The aim of this part was to find the share of Ag replaced by Pd at which the lattice parameter a of Ag (fcc) reached 4.139 Å, within 0.002 Å. To answer this, calculations were run with optB88-vdW in SIESTA. We were able to run the calculations at 0, 3.7, 6.25 and 12.5 % and at no other settings.

The first setting tried was 3.7 %, and the result was 4.148 Å.

The value was above the target. Since one run could not show the direction, a second run was made at 0 %, which gave 4.156 Å.

A linear estimate from the last two runs put the target at about 7.9 %. The closest setting available was 6.25 %, and the run there gave 4.139 Å.

Since this lay within the tolerance, no further runs were needed, and three runs had been made in total.